**Finding the isotropic strain that gives K2S (antifluorite) a chosen band gap**

The aim is to find the isotropic strain at which K2S (antifluorite) has a band gap of 2.53 eV, within 0.02 eV. Each run is a PBE calculation in the unnamed code. The search is limited to the settings -3, -2.5, -2, -1.5, -1, -0.5, 0, +0.5, +1, +1.5, +2, +2.5 and +3 %, since runs are possible there and nowhere else.

The first setting is 0 %, and it gives 2.32 eV. The value is too low. With only one run the direction is unknown, so the next run is at +2.5 %. It gives 2.14 eV. By a linear estimate from the last two runs, the target lies at about -2.92 %. The next run uses the nearest setting, -3 %, and gives 2.56 eV. A straight line through the last two points crosses the target at about -2.61 %. Of the available settings, -2.5 % is nearest. It gives 2.52 eV. That lies within the tolerance around the target of 2.53 eV. The search stops here.

The table below lists every run described above, in the order in which it was made.

```
strain (%)	band gap (eV)
0	2.32
2.5	2.14
-3	2.56
-2.5	2.52
```